We want the biaxial strain in the (001) plane at which the volume per atom of NbMoC2 (Pmm2) comes to 10.89 Å³, give or take 0.01 Å³, and we are finding it with r2SCAN in VASP 6.6.1. We can carry out the calculations at -0.5, 0, +0.5 and +1 %, and at no other settings.

The first run, at 0 %, gives 10.96 Å³.

So far the result is too high. Since stretching a crystal usually gives it more volume, we moved to −0.5 % next, and that gave 10.89 Å³.

This meets the target of 10.89 Å³ within the tolerance, and the search is finished.